In this section I try to find which of 13 crystals that contain aluminium has a band gap of 2.10 eV to within 0.09 eV, calculating the band gap of one candidate after another with GLLB-SC in GPAW 26.7.0. All calculations were done on structures that had previously been relaxed with r2SCAN. The mean atomic mass of every candidate is already known and is listed in the table below.

```
candidate      structure  mean atomic mass (u)
AlIn3P4               Cm                 61.92
AlGa3Sb4           P-43m                 90.40
Ga3AlN4             C2/m                 36.52
AlGa2N3               Cc                 34.74
Al3GaIn2As3P3         Cm                 58.17
Al3GaAs2P2            Pm                 45.31
CaAlInTe2S2           C2                 71.60
GaAlP2             I-42d                 39.66
GaAlP2             P-4m2                 39.66
Al2CdTe4             I-4                 96.68
AlBN2                 Cm                 16.45
ScAlGa2N4             Pm                 33.43
AlGa3O6               R3                 33.21
```

Earlier results for crystals that contain aluminium show that those with a higher mean atomic mass mostly have a smaller band gap, and this trend was used to guide the choice of candidates. The search begins with AlGa3Sb4, for which the calculation gives 0.65 eV. This is too low, so the next candidate should have a lower mean atomic mass: AlIn3P4, with a mean atomic mass of 61.92 u, which gives 2.12 eV. This is close enough to the target of 2.10 eV, so this crystal is the one that was sought, found after two runs.